The task: find, among 10 crystals of space group F-43m that contain iron, one with a density of states near the Fermi level of 0.81 states/eV per atom, to within 0.04 states/eV per atom. Each candidate is calculated separately with PBEsol in Quantum ESPRESSO.

Each candidate has a known mean atomic mass, as follows:

```
candidate	mean atomic mass (u)
ZrHfAlFe	88.1
LaScFe4	67.9
FeNi2Rh	69.0
KLaTaFeO6	51.1
BeFeCoSi	38.0
Fe2CoGe	60.8
FeCoNi2	58.0
MnFeAgGe	72.8
MnFeCoSn	72.1
SrLaTiFeO6	42.6
```

In crystals of space group F-43m that contain iron, mean atomic mass and density of states near the Fermi level mostly rise together: a higher mean atomic mass goes with a higher density of states near the Fermi level. Earlier results show this, and we use it here. The first candidate is ZrHfAlFe. Its density of states near the Fermi level comes out at 1.31 states/eV per atom. Since the result is too high, we choose a crystal with a lower mean atomic mass. This is LaScFe4, at 67.9 u. Its result is 1.05 states/eV per atom. From a straight line through the two most recent points, a mean atomic mass of about 49.3 u is expected to meet the target. Among those left, KLaTaFeO6 (51.1 u) is nearest, and its result is 0.18 states/eV per atom. A straight line through the last two results puts the target at a mean atomic mass of about 63.3 u. Of the remaining candidates, Fe2CoGe comes nearest (60.8 u). It gives 0.52 states/eV per atom. Result: no match. By the search rule and the data so far, the mean atomic mass should lie between 60.8 u and 67.9 u. The remaining candidates all fall outside this range. Closest result: LaScFe4, with 1.05 states/eV per atom.